Which of 9 films with (11-20) faces has an ionisation energy of 4.89 eV, within 0.06 eV? To find out, I calculated the ionisation energy for one candidate at a time. I used RPBE in Quantum ESPRESSO 7.5. The atomic positions and cells were relaxed with PBEsol beforehand.

For each candidate, the band gap is already known from earlier work. The table shows these values.

```json
[
  {"candidate": "InAlSb2(11-20)", "crystal structure": "P3m1", "film": "11.2 Å", "band gap (eV)": 0.887},
  {"candidate": "AlSb(11-20)", "crystal structure": "wurtzite", "film": "6.5 Å", "band gap (eV)": 0.531},
  {"candidate": "AlGaAsN(11-20)", "crystal structure": "P3m1", "film": "7.0 Å", "band gap (eV)": 0.997},
  {"candidate": "Ge3Pb2Te5(11-20)", "crystal structure": "–", "film": "10 Å, Pb at the surface", "band gap (eV)": 0.217},
  {"candidate": "MgZnO2(11-20)", "crystal structure": "R3m", "film": "9.7 Å", "band gap (eV)": 2.054},
  {"candidate": "Zn4CdS5(11-20)", "crystal structure": "R3m", "film": "7.7 Å", "band gap (eV)": 2.511},
  {"candidate": "GeTe(11-20)", "crystal structure": "–", "film": "10 Å, Ge at the surface", "band gap (eV)": 0.532},
  {"candidate": "AlGaPN(11-20)", "crystal structure": "P3m1", "film": "8.6 Å", "band gap (eV)": 1.208},
  {"candidate": "Al2O3(11-20)", "crystal structure": "R-3", "film": "9.6 Å", "band gap (eV)": 3.785}
]
```

We use a trend to guide the search. For films with (11-20) faces, earlier results link a larger band gap to a higher ionisation energy in most cases. I started with Zn4CdS5(11-20). The calculation gives 6.06 eV. Since the value is too high, the search moves to a smaller band gap. The next candidate is AlGaPN(11-20), with 1.208 eV. It gives 4.89 eV. The target of 4.89 eV is met within the tolerance. The search over crystals took two runs.